The question is which of 11 crystals that contain zirconium has a formation energy of -3.334 eV/atom, within 0.100 eV/atom. The formation energy is calculated for one candidate at a time with PBEsol in VASP.

The volume per atom values below come from earlier calculations, one for each candidate.

| candidate | structure | volume per atom (Å³) |
|---|---|---|
| ZrHf3N4 | C2/c | 11.4 |
| Zr3Hf2TiN4 | Cm | 13.5 |
| BaSrZrO4 | Cmcm | 15.9 |
| KNaZrN2 | P-4m2 | 19.4 |
| ZrHfTi2O8 | P422 | 10.3 |
| ZrTa8Nb | P-1 | 18.0 |
| Zr5Bi4 | P6_3/mcm | 23.2 |
| ZrCoNi2Si4 | Pm | 13.0 |
| ZrTiGe | P4/nmm | 17.9 |
| ZrRuPb2O6 | P4/mmm | 13.2 |
| Ba3Zr2TiO9 | P4/mmm | 14.0 |

For crystals that contain zirconium, earlier results show that those with a larger volume per atom mostly have a higher formation energy. That helps decide which candidate to try next.

Starting with ZrTiGe, the calculated formation energy is -0.501 eV/atom. This is too high. Going to a smaller volume per atom leads to ZrHfTi2O8, at 10.3 Å³, which gives -3.363 eV/atom. This crystal matches the target within tolerance, which ends the search.